The band gap of SrSnO3 (cubic perovskite) as the strain along [111] under uniaxial stress is varied

In this exercise we ask at which strain along [111] under uniaxial stress the band gap of SrSnO3 (cubic perovskite) reaches 1.193 eV, within 0.010 eV. We answer the question with PBEsol calculations in Quantum ESPRESSO. For this task, the runs have been set up at -2, -1, 0, +1 and +2 % and at no other settings.

The first calculation, at 0 %, yields 1.341 eV. That is above the target, but one point is not enough to know in which direction to move. A second run at −2 % gives 1.421 eV. Since the last step made things worse, we turn around and go to +1 %, obtaining 1.273 eV. A straight line through the last two runs reaches the target at about +2.6 %. The nearest available setting is +2 %, and it gives 1.196 eV. That is close enough to the target of 1.193 eV, and the search stops after four runs.